# Selecting among crystals that contain phosphorus by mean nearest-neighbour distance

To find a crystal with a mean nearest-neighbour distance of 2.17 Å within 0.02 Å among 11 crystals that contain phosphorus, candidates are calculated one after another with MACE-MPA-0 in MACE 0.3.16. The search can draw on the mean atomic mass, which is known for every candidate:

```
candidate            mean atomic mass (u)
AlInP2 (P-6m2)                         51
VMnAsP (P3m1)                          53
Ga3AsP2 (Cc)                           58
Sr4Bi3Sb4P (I4mm)                     125
ZnGeP2 (I-42d)                         50
GaIn3Sb3P (Cm)                        101
Mg4PbBi2P2 (P4/mmm)                    87
Al2Ga2AsPN2 (Pm)                       41
Al2Ga2As2PN (Cm)                       49
In3As2P (C222)                         88
GaIn6P7 (R3m)                          70
```

Earlier results show a trend among crystals that contain phosphorus: the mean atomic mass and the mean nearest-neighbour distance mostly rise together, so a higher mean atomic mass points to a larger mean nearest-neighbour distance. The candidates are chosen accordingly.

The first candidate is AlInP2, with a mean nearest-neighbour distance of 2.52 Å.

The next candidate, Al2Ga2AsPN2, has a lower mean atomic mass of 41 u, chosen because the last result was too high. Its result is 2.06 Å.

Following a straight line through the two latest results, the target lies at a mean atomic mass near 43 u, so Al2Ga2As2PN (49 u), the nearest remaining candidate, is tried and gives 2.16 Å.

This crystal is the one sought, which ends the search after three runs.